The question addressed is which thickness of a film with (001) faces brings the minimum direct gap of LiAlO2 (P4_12_12) to 4.06 eV, within 0.01 eV. Answers are obtained from revTPSS calculations carried out in VASP 6.6.1. The geometries were taken from an earlier relaxation with PBEsol. Within this study, a crystal can be evaluated at 4.7, 7.8, 11 and 14.1 Å only.

The search begins at 4.7 Å, where the result is 3.70 eV. The initial calculation was made at an extreme setting and produced a value below the target. This leaves only settings on one side, and the search proceeds to 11 Å, for which the result is 4.03 eV. The previous step went the right way without going far enough. A run at 14.1 Å, beyond it, yields 4.06 eV. The result lies within the tolerance, so the search is concluded.